We look for a crystal among 8 crystals of space group P6_3/mmc with a longitudinal speed of sound of 3.63 km/s. A result within 0.09 km/s counts. Each candidate is calculated on its own with PBE in GPAW. We already have the mean nearest-neighbour distance for each candidate from earlier calculations. Here they are.

```
candidate  mean nearest-neighbour distance (Å)
Na3P                                    2.8906
Ca                                      3.9054
BaAuBi                                  3.1560
K3Bi                                    3.6170
Na3Sb                                   3.1335
Nb2BP                                   2.3591
Ag                                      2.9167
Na3As                                   2.9663
```

For crystals of space group P6_3/mmc, earlier results show that the mean nearest-neighbour distance and the longitudinal speed of sound mostly move in opposite ways. So a larger mean nearest-neighbour distance points to a lower longitudinal speed of sound. I chose candidates with this in mind.

1. First we calculate K3Bi. It gives 2.54 km/s.
2. The result is below the target. The next candidate should have a smaller mean nearest-neighbour distance. We choose BaAuBi, at 3.1560 Å. It gives 2.75 km/s.
3. The value is too low, so the next crystal needs a smaller mean nearest-neighbour distance. We try Na3P (2.8906 Å) and get 5.01 km/s.
4. From the last two results, a straight line suggests a mean nearest-neighbour distance near 3.0527 Å. We take Na3Sb, whose mean nearest-neighbour distance is 3.1335 Å. The result is 3.66 km/s.

This result is within the tolerance, so the search is over. This is the crystal we wanted.